The task is to find which of 9 crystals of two elements has a band gap of 6.79 eV, within 0.20 eV. The band gap is calculated for one candidate at a time with PBE0@PBE in GPAW. Prior to these calculations, all structures had been relaxed using PBE.

For all candidates, the mean atomic mass is available in advance. The values are as follows.

| candidate | mean atomic mass (u) |
|---|---|
| SeO2 (P4_12_12) | 37 |
| SrTe (rock salt) | 108 |
| SnS (Pnma) | 75 |
| SiSn (C2/c) | 73 |
| NaF (rock salt) | 21 |
| Si5Ge3 (P-43m) | 45 |
| GaN (zinc blende) | 42 |
| ZnF2 (rutile) | 34 |
| Si5Ge (Imm2) | 36 |

In earlier work on crystals of two elements, crystals with a higher mean atomic mass have mostly shown a smaller band gap. The next candidate is chosen with this in mind.

The search began with SiSn. Its band gap came out as 1.28 eV. The result falls short of the target. The next candidate is therefore NaF, whose mean atomic mass is lower at 21 u. Its result was 9.02 eV. The straight line through the two latest results met the target at a mean atomic mass of about 36 u, and Si5Ge, at 36 u, was the nearest candidate left. It gave 1.77 eV. Drawing a straight line through the previous two results pointed to a mean atomic mass of about 26 u. Among those left, ZnF2 (34 u) was closest. Its result was 6.81 eV. This identifies the crystal in question, and no further candidates were examined.